Using PET-MAD-S 1.6 in UPET 0.3.1, we search for the share of As replaced by P at which the Young's modulus of NaScAg2As2 (P-62m) lies within 0.7 GPa of 80.4 GPa. Only the settings 0, 33.3, 50, 83.3 and 100 % are open to calculation, so the search proceeds over this list alone.

Our first run is made at 100 %, and it gives 92.3 GPa. The value from the first run, made at an extreme setting, is too high. Because no setting lies further out on that side, the search must turn toward the others, and the next run, with 83.3 %, gives 90.7 GPa. The last step went the right way but not far enough, so we continue further to 50 %. This gives 88.2 GPa. We are closer but not yet there, so we continue in the same direction to 33.3 %, where we find 80.4 GPa. The result lies within the tolerance, and the search for 80.4 GPa is complete after four runs.